### The band gap of Ge2SiN4 (Imma) as a function of shear strain between [001] and [100], and where it hits the target

At which shear strain between [001] and [100] does the band gap of Ge2SiN4 (Imma) reach 2.288 eV, within 0.001 eV? We answer this with PBEsol calculations in GPAW 26.7.0. Only the settings 0, +1.8, +3.6 and +5.4 % are available, so the search is limited to these values.

First setting: +5.4 %. Result: 2.004 eV.

The value from the first run, made at the extreme setting, is too low. With only one direction left, we take +3.6 % next. The result is 2.245 eV.

Right direction, but still short. Going on to +1.8 % gives 2.288 eV.

This meets the target of 2.288 eV within the tolerance. The search is complete.